For Ga2PN (P3m1), the biaxial strain in the (0001) plane is sought that gives a density of 5.099 g/cm³ to within 0.020 g/cm³. Each setting is evaluated with PBE in Quantum ESPRESSO 7.5. Because the runs were restricted to -4.5, -3, -1.5 and 0 %, intermediate settings are not considered here.

The first run, at −1.5 %, gives 4.864 g/cm³.

As the result is too low and stretching a crystal usually lowers its density, the search moves to −3 %. That run gives 4.979 g/cm³.

The last two runs, joined by a straight line, point to roughly −4.6 %. Since −4.5 % is the nearest setting available, it is calculated next and gives 5.097 g/cm³.

That value is acceptable, and the search is complete.